At which strain along [010] under uniaxial stress does Ta3SbO10 (Pm) have a band gap of 0.919 eV, within 0.020 eV? To find out, we run PBE calculations in Quantum ESPRESSO at several settings. Here the available settings are 0, +0.75, +1.5 and +2.25 %, and results exist for no others.

We begin at 0 % and obtain 1.126 eV. We started at one end of the available settings, and the value there is too high. Only the settings on the opposite side can help, so the next run uses +0.75 % and yields 1.032 eV. Drawing a straight line through the last two results, we expect the target near +1.65 %. We therefore run at +1.5 %, the closest available setting, and obtain 0.949 eV. The value moved the right way but not far enough. A run further on, at +2.25 %, gives 0.869 eV. Since no further setting lies between +1.5 % and +2.25 %, and neither of their results is within the tolerance of the target, no setting satisfies the condition. The closest is +1.5 %, which gives 0.949 eV. Linear interpolation between the two results suggests that 0.919 eV would be met at about +1.78 %.